Our target is a minimum direct gap of 2.08 eV for AlAs (zinc blende), within 0.01 eV. We vary the pressure and calculate each setting with PBEsol in Quantum ESPRESSO. We treat the settings as a discrete list: 0, 0.5, 1, 1.5 and 2 GPa. A run at any value outside this list is not possible.

Our first setting is 0 GPa. It gives 1.87 eV. Our first choice is the setting at one end of the range, and the result is too low. Only one side is left to search. We continue with 1 GPa, which gives 1.97 eV. A linear estimate from the last two runs points to about 2.10 GPa. We run at 2 GPa, the closest setting we have, and get 2.07 eV. This is within the tolerance, so the search stops here.